**Target lattice parameter c of NaAlBrN (R3m) and the pressure that yields it**

Using UPET with PET-MAD-S 1.6, we locate the pressure at which NaAlBrN (R3m) reaches a lattice parameter c of 20.6494 Å to within 0.0600 Å. The available settings are limited to 0, 1, 2 and 3 GPa.

Our starting point is 3 GPa, with a result of 19.9768 Å. So far the result is too low. From physics, pressure usually shortens the lattice parameters. This points to 2 GPa, and the run gives 20.2705 Å. From a straight line through the two most recent runs, the target lies at roughly 0.7 GPa. At 1 GPa, the closest available setting, we find 20.6644 Å. At 1 GPa, the value of 20.6644 Å lies within the tolerance, so the search stops here after three runs.